For HfNb2WN4 (Pmm2), the question is which biaxial strain in the (001) plane gives a volume per atom of 10.74 Å³, within 0.01 Å³. Calculations with PET-MAD-S 1.6, run in UPET, are used to answer it. Keep in mind that runs exist only for 0, +0.5, +1 and +1.5 %, so the answer must be one of these settings.

A first calculation at 0 % yields 10.66 Å³.
Because stretching a crystal usually gives it more volume, a result that is too low tells us which side to search on. The next run uses +1 % and gives 10.81 Å³.
Drawing a straight line through the last two points gives about +0.53 % for the target. The nearest setting we can use is +0.5 %. It gives 10.74 Å³.
At +0.5 % the result, 10.74 Å³, lies close enough to 10.74 Å³, and the search ends after three runs.